# Finding the strain along [0001] under uniaxial stress at which Hf2Ti3N5 (R-3m) reaches a target volume per atom

At what strain along [0001] under uniaxial stress does Hf2Ti3N5 (R-3m) reach a volume per atom of 10.21 Å³, within 0.01 Å³? Calculations with PBEsol in VASP can answer that, as follows. The set of settings is fixed at 0, +0.8, +1.6 and +2.4 %, and runs outside that set are not possible.

I started at 0 %, which gives 10.14 Å³. Here it helps to recall that stretching a crystal usually gives it more volume. The value is currently too low, so the next run uses +1.6 % and gives 10.21 Å³. This result is close enough to 10.21 Å³, and the search ends after two runs.